This search looks for the strain along [0001] under uniaxial stress at which the band gap of GaIn5N6 (P3m1) equals 0.694 eV, to within 0.006 eV. All runs are done with HSE06 in VASP 6.6.1. The structures were relaxed with a different method, PBE, before these calculations. The available settings are -1, -0.5, 0, +0.5 and +1 %, and no others can be run.

A first run at 0 % gives 0.733 eV. The value lies above the target. Since the direction is not yet known, a second run follows at −1 %. It gives 0.783 eV. By a linear estimate from the last two runs, the target lies at about +0.78 %. The next run uses the nearest setting, +1 %, and gives 0.678 eV. A linear estimate from the last two runs points to about +0.70 %. The closest setting on offer is +0.5 %. It gives 0.706 eV. The search ends without a match. Between +0.5 % and +1 %, two adjacent settings, the result passes 0.694 eV, yet neither lands within the tolerance. +0.5 % comes closest, giving 0.706 eV. Interpolating linearly between them gives a setting of about +0.71 %.

Below is a summary of all the runs, kept in the order in which they were done.

```
strain (%),band gap (eV)
0,0.733
-1,0.783
1,0.678
0.5,0.706
```